Finding a crystal of the right shear modulus among crystals of space group Imma

Among 8 crystals of space group Imma, we look for one whose shear modulus is 68.49 GPa, allowing 3.00 GPa. Each candidate's shear modulus is calculated in turn using SevenNet-l3i5+D3(BJ) in SevenNet 0.13.0.

We begin from the volumes per atom obtained in earlier calculations, shown for each candidate in the table that follows.

| candidate | volume per atom (Å³) |
|---|---|
| BaSrCl2F2 | 21.750 |
| BaZrSi2O7 | 10.771 |
| AlInO3 | 10.069 |
| BiSbBr2O2 | 20.384 |
| LaYI2O2 | 24.918 |
| Y2HfTiO7 | 12.413 |
| YAlO3 | 10.233 |
| ScInN2 | 12.021 |

To decide which candidate to try, we rely on earlier results for crystals of space group Imma, in which those with a larger volume per atom mostly have a lower shear modulus.

For the first candidate, BaSrCl2F2, the calculation gives 19.28 GPa.

Since the result is below the target, we turn to a crystal with a smaller volume per atom, namely Y2HfTiO7 (12.413 Å³). It gives 93.28 GPa.

Since the result is above the target, we turn to a crystal with a larger volume per atom, namely BiSbBr2O2 (20.384 Å³). It gives 21.17 GPa.

After three runs, the search stops without finding the crystal it was meant to find. The rule behind the search and the values obtained so far place the wanted volume per atom between 12.413 Å³ and 20.384 Å³, but no remaining candidate has a volume per atom in that range. Of the crystals computed, Y2HfTiO7 came closest, with 93.28 GPa.